**Searching films with (11-20) faces for a target ionisation energy**

Target: an ionisation energy of 4.830 eV, within 0.090 eV. Candidates: 13 films with (11-20) faces. I calculate them one by one with HSE06@PBE, in GPAW 26.7.0. Before computing the values, I relaxed the structures with r2SCAN.

From previous calculations, the candidates have the following band gaps:

| candidate | crystal structure | film | band gap (eV) |
|---|---|---|---|
| KLuS2(11-20) | R-3m | 4.0 Å | 3.99 |
| Zn3Te2Se(11-20) | P3m1 | 8.5 Å | 2.56 |
| MgHg2S3(11-20) | P3m1 | 6.2 Å | 2.34 |
| Al2CO(11-20) | P-6m2 | 8.6 Å | 3.29 |
| In2AsP(11-20) | R3m | 6.3 Å | 1.12 |
| ZnS(11-20) | wurtzite | 7.7 Å | 3.87 |
| Li2S(11-20) | P6_3/mmc | 3.9 Å | 3.88 |
| MgBe2As2(11-20) | P-3m1 | 11.3 Å | 1.38 |
| BaCd2P2(11-20) | P-3m1 | 8.9 Å | 1.35 |
| NaBiS2(11-20) | R-3m | 8.1 Å | 2.54 |
| GeTe(11-20) | R3m | 10.4 Å | 1.02 |
| Na2PdC2(11-20) | P-3m1 | 6.7 Å | 1.58 |
| AlInO3(11-20) | R3c | 5.2 Å | 3.11 |

I rely on a trend seen in earlier results for films with (11-20) faces: a larger band gap usually means a higher ionisation energy. The first calculation, for Al2CO(11-20), gives 5.728 eV. The result is above the target, so the next pick has a smaller band gap. That is NaBiS2(11-20), with 2.54 eV, and it gives 5.232 eV. A linear estimate gives a band gap of about 1.93 eV. Among the remaining candidates, Na2PdC2(11-20) is closest with 1.58 eV. It gives 4.845 eV. This is the crystal I was looking for.